This search concerns 11 crystals that contain yttrium, of which one with a mean nearest-neighbour distance within 0.0500 Å of 3.0199 Å is to be found. Each candidate is evaluated separately in CP2K 2026.2 with PBE. For guidance, the mean atomic mass of every candidate, known in advance, is tabulated below.

```
candidate          mean atomic mass (u)
YBi2ClO4 (P4/mmm)                    76
YCu2PS2 (I4/mmm)                     52
CaY (CsCl type)                      64
YMgScOs (F-43m)                      87
LaLuY2O6 (Pm)                        59
Y2Si2O7 (C2/m)                       31
Y2Te2Se (P-6m2)                     102
YScAl2O6 (P4/mmm)                    28
LaYP2O8 (I-4m2)                      35
Y2GaSn2Bi (Amm2)                    116
LaYO3 (P3m1)                         55
```

In earlier results for crystals that contain yttrium, the mean atomic mass and the mean nearest-neighbour distance mostly rise together: a higher mean atomic mass goes with a larger mean nearest-neighbour distance. This trend is used in selecting the next candidate. YScAl2O6 was calculated first and yielded 1.9813 Å. Being below the target, the result points to a higher mean atomic mass. For YBi2ClO4 (mean atomic mass 76 u), the calculation gave 2.4343 Å. To bring the value up, the next pick had a higher mean atomic mass. It was Y2Te2Se, whose mean atomic mass was 102 u, and the result was 2.9543 Å. As the last result is too low, Y2GaSn2Bi, with a higher mean atomic mass (116 u), was calculated next and gave 3.0543 Å. The target of 3.0199 Å is thereby met within the tolerance, and this crystal is identified as the one sought.